To find the strain along [100] under uniaxial stress at which CuSnO2 (P4mm) has a mean nearest-neighbour distance of 2.0154 Å (within 0.0010 Å), I did a series of PBE+D3(BJ) runs with VASP. Bear in mind that the only settings available for runs are -3, -2, -1 and 0 %.

A first calculation at 0 % came out at 2.0350 Å. So far the value had come out too high. As stretching a crystal usually moves its atoms apart, the sensible next step was −2 %, and that run gave 2.0197 Å. Going by a straight line through the two most recent runs, the target should lie near −2.6 %. I used the nearest available setting, −3 %, which gave 2.0127 Å. None of the available settings gets within the tolerance. The target of 2.0154 Å sits between the results for −3 % and −2 %, adjacent settings, and the better of them is −3 % with 2.0127 Å. A linear interpolation suggests the target would be reached at about −2.6 %.